The question was at which thickness of a film with (110) faces the mean nearest-neighbour distance of GaP (zinc blende) would come to 2.290 Å, with a tolerance of 0.003 Å. Calculations with PET-MAD-S 1.6 in UPET were used to answer it. Runs could be carried out only at 3.9, 7.8, 11.7 and 15.6 Å.

At 11.7 Å, the first calculation gave 2.337 Å. This came out too high, but one run alone did not show the direction, so a second run followed at 3.9 Å, giving 2.288 Å. The value fell within the tolerance around the target of 2.290 Å, which ended the search.